A formation energy of −0.944 eV/atom, to within 0.080 eV/atom, is wanted from among 14 crystals that contain caesium. The formation energy is worked out in Quantum ESPRESSO with PBE, one crystal at a time.

Each candidate's mean atomic mass is known beforehand. The values are as follows.

| candidate | structure | mean atomic mass (u) |
|---|---|---|
| CsK3F4 | Pm-3m | 41 |
| CsHf2InO6 | P4/mmm | 70 |
| CsRbCl2 | P4/mmm | 72 |
| CsKGaAgF6 | F-43m | 46 |
| CsBiO2 | R-3m | 93 |
| Cs3Rb2Cl5 | P4/mmm | 75 |
| Cs2MgTiBr6 | P-3m1 | 82 |
| CsRbHf2Cu2N4 | I-42m | 76 |
| CsMn2P2 | I4/mmm | 61 |
| Cs4ZrSnI12 | R-3m | 126 |
| CsInPb2F6 | R3 | 78 |
| Cs2Rb2PI | R-3m | 99 |
| CsAgF2 | R-3m | 70 |
| Cs2Mg2BiSb | P4mm | 108 |

In earlier results for crystals that contain caesium, the formation energy was mostly higher where the mean atomic mass was higher. This rule, limited to crystals that contain caesium, informs the selection.

First candidate: Cs2Rb2PI. It gives −0.672 eV/atom.

Too high. The next candidate should have a lower mean atomic mass, so Cs2MgTiBr6 (82 u) is tried. It gives −1.610 eV/atom.

Linear estimate from the last two results: a mean atomic mass of about 94 u. The closest remaining candidate is CsBiO2, at 93 u. It gives −1.186 eV/atom.

The search ended without a match. The results so far and the rule guiding the search put the mean atomic mass of the wanted crystal between 93 u and 99 u. No untried candidate falls in that range. The closest result was that of CsBiO2, at −1.186 eV/atom.